The target is an ionisation energy of 5.5 eV, within 0.1 eV, among 11 films with (110) faces that contain sulfur. Each candidate's ionisation energy is calculated in turn with PBEsol in VASP.

Previous calculations provide the mean nearest-neighbour distance for all candidates, as follows:

| candidate | crystal structure | film | mean nearest-neighbour distance (Å) |
|---|---|---|---|
| Ga2SeS(110) | Pmn2_1 | 10.4 Å | 2.33 |
| SnS2(110) | I-42d | 6.1 Å | 2.44 |
| AgGaS2(110) | I-42d | 16.0 Å | 2.31 |
| Mg2SeS(110) | P4/mmm | 5.3 Å | 2.57 |
| Hg5Se2S3(110) | – | 10 Å, Se at the surface | 2.53 |
| EuS(110) | rock salt | 4.0 Å | 2.72 |
| PbSnS2(110) | P4/mmm | 11.8 Å | 2.63 |
| Pb2SeS(110) | P4/mmm | 9.0 Å | 2.91 |
| HgS(110) | zinc blende | 8.4 Å | 2.48 |
| MgS(110) | rock salt | 9.2 Å | 2.51 |
| SnS(110) | Pnma | 9.4 Å | 2.55 |

The choice of candidates rests on earlier results for films with (110) faces that contain sulfur: those with a larger mean nearest-neighbour distance mostly have a lower ionisation energy. I started with Pb2SeS(110). Its ionisation energy comes out as 4.4 eV. Too low. I moved to a smaller mean nearest-neighbour distance with EuS(110) (2.72 Å), which gives 2.4 eV. Contrary to expectation from mean nearest-neighbour distance, the result for EuS(110) lies further from the target. The search continues with another candidate. Since the value is too low, the next choice is AgGaS2(110), whose mean nearest-neighbour distance is smaller at 2.31 Å. The result is 5.9 eV. A straight line through the last two results puts the target at a mean nearest-neighbour distance of about 2.36 Å. Of those left, Ga2SeS(110) comes nearest (2.33 Å), and it gives 5.7 eV. That is too high, so the next candidate has a larger mean nearest-neighbour distance: HgS(110), at 2.48 Å. It gives 5.5 eV. The result for HgS(110), 5.5 eV, meets the target of 5.5 eV. That took five runs.